Matching a wanted band gap within crystals of space group Immm that contain oxygen

Which of 11 crystals of space group Immm that contain oxygen has a band gap of 1.68 eV, within 0.10 eV? The band gap is computed one candidate at a time with PBE in VASP. Relaxation was done separately, with PBEsol.

The mean atomic mass is already known for each candidate:

```
candidate      mean atomic mass (u)
BaY2MnO5                         50
Ti3VO8                           27
Si3PbO8                          35
Hf2SnO6                          64
Mg3Cd2O5                         38
Hf2SiGeO8                        49
BaSr4O5                          57
Hf2GeSnO8                        56
CaHf4Zn2SnO12                    60
Ti3NbO8                          30
ZrHf2O6                          60
```

Among crystals of space group Immm that contain oxygen, those with a higher mean atomic mass have mostly had a larger band gap in earlier results. That guides which candidate to try.

I started with Ti3VO8. Its band gap comes out as 0.00 eV.

Too low. A higher mean atomic mass should help, so the next candidate is Hf2SiGeO8, with a mean atomic mass of 49 u. It gives 1.64 eV.

It matches 1.68 eV, which ends the search after two runs.